### Setting the in-plane stress of HfZn2SnO6 (R3) by varying the biaxial strain in the (11-20) plane

We look for the biaxial strain in the (11-20) plane that brings the in-plane stress of HfZn2SnO6 (R3) to 2.559 GPa, allowing a tolerance of 0.600 GPa. The calculations use SevenNet-0 in SevenNet. Since calculations could be done at -2.4, -1.2, +1.2 and +2.4 % only, the question must be answered among these values.

The first run, at -2.4 %, gives -6.555 GPa. Because more stretching needs more tensile stress and the current value is too low, the search moves to +1.2 %. The result there is 2.963 GPa. This is within the tolerance, so the search ends here. If we interpolate between the runs, we find that precisely 2.559 GPa corresponds to about +1.05 %.